## The mean nearest-neighbour distance of W4SeS7 (Cm) as a function of biaxial strain in the (100) plane

We look for the biaxial strain in the (100) plane at which the mean nearest-neighbour distance of W4SeS7 (Cm) reaches 2.4166 Å, within 0.0007 Å, using PBE+D3(BJ) in VASP. Only the settings -2.4, -1.6, -0.8 and 0 % are available for runs.

A first run at −0.8 % returns 2.4120 Å. It is known that stretching a crystal usually moves its atoms apart. As the current value is too low, the search moves to 0 % and obtains 2.4169 Å. Since this falls within the tolerance, no further run is needed.